### Finding the pressure that gives ZrHfO4 (P-4m2) a chosen lattice parameter a

This search uses PET-OMAD-S in UPET to find the pressure at which ZrHfO4 (P-4m2) reaches a lattice parameter a of 3.529 Å within 0.003 Å. Runs were not possible at arbitrary settings. We could use 0, 3, 6, 9 and 12 GPa and no others.

The first run, at 0 GPa, gives 3.569 Å.

The result so far is too high. Since pressure usually shortens the lattice parameters, the next setting should lie on the side that corrects this, so we ran 6 GPa, which gave 3.540 Å.

Drawing a straight line through the last two results, we expect the target near 8.3 GPa. We take the closest setting we can, 9 GPa, and get 3.528 Å.

That is close enough to the target of 3.529 Å, and no further runs were needed. In total the search took three runs.